Which share of Ti replaced by Ge gives TiO2 (I4/mmm) the wanted lattice parameter c

Finding the share of Ti replaced by Ge at which the lattice parameter c of TiO2 (I4/mmm) is 3.739 Å, within 0.002 Å, took several LDA calculations in GPAW 26.7.0, which I describe below. Bear in mind that the calculations can be set up at 0, 25, 50 and 75 % and at no other settings.

To begin with I tried 0 %, which gave 3.744 Å. Since the starting run sat at the extreme end of the range and its result was already too high, the search could only move the other way. I tried 50 % next and got 3.711 Å. With the target somewhere between the results at 0 % and 50 %, I chose 25 %, between the two, and obtained 3.738 Å. Since this lies within the tolerance, the search was complete after three runs.